The aim is to identify, among 8 crystals that contain mercury, a crystal with a density of states near the Fermi level of 0.35 states/eV per atom within 0.03 states/eV per atom, calculating the density of states near the Fermi level of one candidate after another with PBE in SIESTA 5.4.2. Values of the mean nearest-neighbour distance from earlier calculations are available for all candidates and are shown below.

| candidate | structure | mean nearest-neighbour distance (Å) |
|---|---|---|
| Ca4Li2CdHg | R-3m | 3.2568 |
| Hg3As2 | Pn-3m | 2.8026 |
| AlGaHg2S4 | I-4 | 2.4496 |
| BaHgBi | P-6m2 | 3.2636 |
| Hg3Sb2 | Pn-3m | 2.9711 |
| CdHgO2 | P4/mmm | 2.4192 |
| Ag3Hg3Sn2 | Pmm2 | 2.9990 |
| Hg2AsCl | P3m1 | 2.6668 |

Among crystals that contain mercury, a larger mean nearest-neighbour distance has generally gone together with a higher density of states near the Fermi level in earlier results, which helps to decide which candidate to try.

1. The first candidate is Ca4Li2CdHg, with a calculated density of states near the Fermi level of 0.86 states/eV per atom.
2. To bring the result down, a crystal with a smaller mean nearest-neighbour distance is needed, and Hg2AsCl, with a mean nearest-neighbour distance of 2.6668 Å, gives 0.15 states/eV per atom.
3. The last two results, taken on a straight line, point to a mean nearest-neighbour distance of about 2.8330 Å, so Hg3As2 is chosen, whose mean nearest-neighbour distance of 2.8026 Å is closest among those left. It gives 0.37 states/eV per atom.

This result lies within the tolerance, and the crystal is the one sought.